**IrSn2 (fluorite): setting the density by pressure**

This brief seeks the pressure that brings the density of IrSn2 (fluorite) to 10.94 g/cm³ within 0.02 g/cm³, using PBE in SIESTA. Runs can be performed only at 0, 1, 2 and 4 GPa.

A first run at 0 GPa yields 10.59 g/cm³. With the result too low and given that pressure raises the density, the search moves to 2 GPa: 10.78 g/cm³. Drawing a straight line through the last two results gives about 3.7 GPa, so the next run is at 4 GPa, the nearest setting. It gives 10.95 g/cm³. That is close enough to 10.94 g/cm³, and the search finishes here.